The task was to find, among 10 crystals of space group P4mm, one whose net spin moment per atom was 1.044 μB within 0.040 μB. Candidates were calculated one at a time with PBE in GPAW. All structures had first been relaxed with PBEsol.

Earlier calculations had given the density of states near the Fermi level for every candidate, as listed below.

```
candidate,DOS within 0.2 eV of the Fermi level (states/eV per atom)
Mn3Ru3Sn2,0.977
CoCuAg2,0.802
CoAg,0.934
Cd2Fe3Co3C2,0.836
MnFeCo3Pt3,1.074
Na2Mn2CS,0.620
BaYMnCuO5,0.228
PtRuSiGe,0.556
Fe3CoPt,0.705
Co3Ni3Ru2,1.538
```

We relied on a trend seen earlier for crystals of space group P4mm, where those with a higher density of states near the Fermi level mostly also had a larger net spin moment per atom.

First, MnFeCo3Pt3 was calculated and gave 1.400 μB. To bring the value down, we picked Cd2Fe3Co3C2, with a lower density of states near the Fermi level of 0.836 states/eV per atom, and obtained 0.547 μB. The linear estimate pointed to a density of states near the Fermi level of about 0.975 states/eV per atom. Among the remaining candidates, Mn3Ru3Sn2 was nearest with 0.977 states/eV per atom, and it gave 1.047 μB. This crystal was the one sought, which ended the search.